At which strain along [001] under uniaxial stress does the mean nearest-neighbour distance of SrTi2PbO6 (Imm2) come to 2.0220 Å, within 0.0010 Å? Calculations with PBE in the unnamed code answer this. Results are available for -1.5, 0, +1.5 and +3 %, and nowhere in between.

First, at 0 %: 2.0129 Å. This is too low, and one run does not show which way to go, so a second run follows at +1.5 %. It gives 2.0057 Å. A straight line through the last two runs reaches the target at about -1.9 %. The nearest available setting is -1.5 %, which gives 2.0219 Å. This is within the tolerance, so the search ends here.